Screening crystals that contain yttrium by effective electron mass

Using GLLB-SC in GPAW, we calculate the effective electron mass of 16 crystals that contain yttrium one after another until one reaches 0.96 mₑ within 0.04 mₑ. The calculations start from structures relaxed with r2SCAN. Earlier calculations report the band gap of all candidates, and the table below summarises these values.

```
candidate          band gap (eV)
Y2CdS4 (spinel)             2.52
YAl3O6 (R3)                 8.60
Cs2LiYCl6 (Fm-3m)           8.46
Sr2YSbO6 (Fm-3m)            6.92
Y2SiGeO7 (Cm)               8.03
YGaIn2N4 (Pm)               1.67
YSc2InO6 (R3)               6.53
Y2Al3BN6 (Cm)               3.88
Y2O3 (P2_1/m)               5.86
YAlO3 (Imma)                7.77
Cs2NaYCl6 (Fm-3m)           8.72
Y3CF5 (P-62m)               2.73
Y2Sc3Al3N8 (Cm)             2.42
KYSn2O6 (Amm2)              3.58
Y2C3N6 (C2/m)               4.91
YCuO2 (R-3m)                4.82
```

The choice follows a trend from earlier results for crystals that contain yttrium: those with a larger band gap mostly show a larger effective electron mass. We start with Cs2NaYCl6, whose effective electron mass comes out at 1.39 mₑ. To bring the value down, we select Y2O3, whose band gap of 5.86 eV is smaller, and obtain 0.96 mₑ. This crystal is the one sought, and the search ends.